**Picking a crystal by shear modulus from among crystals of space group Pmm2**

Let's find a crystal among 14 crystals of space group Pmm2 whose shear modulus is 42.1 GPa, within 0.9 GPa. We run LAMMPS with EAM on one candidate at a time.

Earlier calculations give us the volume per atom of every candidate, as listed here:

```json
[
  {"candidate": "FeCo3Pt3Mo", "volume per atom (Å³)": 13.03},
  {"candidate": "FeNiCuPd", "volume per atom (Å³)": 12.51},
  {"candidate": "Fe2Ni3Pd2Pt", "volume per atom (Å³)": 12.50},
  {"candidate": "FeCoNi2", "volume per atom (Å³)": 11.15},
  {"candidate": "Co2Ni2CuPd3", "volume per atom (Å³)": 12.74},
  {"candidate": "CoCu5AgPt", "volume per atom (Å³)": 12.57},
  {"candidate": "Fe3Co4Ni4Pt", "volume per atom (Å³)": 11.34},
  {"candidate": "TiAl3", "volume per atom (Å³)": 16.76},
  {"candidate": "Fe3CoNi4Pd4", "volume per atom (Å³)": 12.63},
  {"candidate": "FeNi6Pt", "volume per atom (Å³)": 11.12},
  {"candidate": "Co2NiCuPt2", "volume per atom (Å³)": 12.07},
  {"candidate": "Co3Ni2Pd3", "volume per atom (Å³)": 12.68},
  {"candidate": "CoNi2Cu6Pt3", "volume per atom (Å³)": 11.71},
  {"candidate": "Fe2CoNi3Pt2", "volume per atom (Å³)": 11.75}
]
```

Among crystals of space group Pmm2, earlier results show that a larger volume per atom mostly comes with a lower shear modulus. This guides which candidate we try next. Our first choice is FeCoNi2, and we get 63.6 GPa. The result exceeds the target. The next choice, TiAl3, has a larger volume per atom of 16.76 Å³ and gives 42.6 GPa. That settles it: this is the crystal we were looking for, found after two runs.